The question is at which share of S replaced by Se the longitudinal speed of sound of GaCd2AgS4 (I-42m) reaches 3.70 km/s, within 0.03 km/s. Calculations with PBEsol in the unnamed code answer it. Each run must use one of the settings 0, 25, 50, 75 and 100 %.

Run one is at 0 %. It gives 4.37 km/s.

The first setting tried was the outermost one available. The value it produced was too high. Only one direction is left open. The next run uses 25 % and returns 4.16 km/s.

By a linear estimate, the target lies near 80 %. The next run uses 75 %, which is nearest. It gives 3.84 km/s.

A straight line through the two latest points reaches the target at roughly 97 %. The setting 100 % comes closest. The run there gives 3.71 km/s.

The tolerance is met. The search is complete after four runs.

All runs described above appear in the following table. They are given in the order of execution.

```json
[
  {"share replaced (%)": 0, "longitudinal speed of sound (km/s)": 4.37},
  {"share replaced (%)": 25, "longitudinal speed of sound (km/s)": 4.16},
  {"share replaced (%)": 75, "longitudinal speed of sound (km/s)": 3.84},
  {"share replaced (%)": 100, "longitudinal speed of sound (km/s)": 3.71}
]
```